Target: a minimum direct gap of 8.83 eV, within 0.10 eV. Candidates: 13 crystals of space group R-3c. Method: r2SCAN in VASP, one candidate per run. Before these calculations, all structures had been relaxed with PBEsol.

For each candidate, the known mean atomic mass is given below.

| candidate | mean atomic mass (u) |
|---|---|
| Sr4PtO6 | 58 |
| TaAgO3 | 67 |
| AlH3 | 8 |
| LiZn3SbO6 | 38 |
| Ga2S3 | 47 |
| AlBiO3 | 57 |
| Al2S3 | 30 |
| MgTiO3 | 24 |
| ZnSiO3 | 28 |
| In2S3 | 65 |
| LaAlO3 | 43 |
| AlInO3 | 38 |
| AlF3 | 21 |

In earlier results for crystals of space group R-3c, a smaller minimum direct gap mostly comes with a higher mean atomic mass. Candidates are chosen with this in mind.

We start with AlBiO3. It gives 3.12 eV. Below the target, the search moves to a lower mean atomic mass and takes AlF3 (21 u). This gives 8.80 eV. The result is close enough to 8.83 eV, so this is the crystal looked for.